Target for Si3Ge (R3m): a transverse speed of sound of 4.322 km/s, within 0.040 km/s. I change the share of Ge replaced by Sn and calculate each setting with PBEsol in the unnamed code. For this, I am restricted to runs at 0, 33.3, 66.7 and 100 %.

First setting tried: 100 %. Result: 3.467 km/s. My starting point was already at the end of the range, and the result there was too low. That leaves only one direction to go, so the next run was 33.3 %, which gave 4.064 km/s. Drawing a straight line through the last two points puts the target near 4 %. At 0 %, the nearest available, the result is 4.338 km/s. Close enough to 4.322 km/s. Search done.

Here are all the runs described above, in the order I made them.

| share replaced (%) | transverse speed of sound (km/s) |
|---|---|
| 100 | 3.467 |
| 33.3 | 4.064 |
| 0 | 4.338 |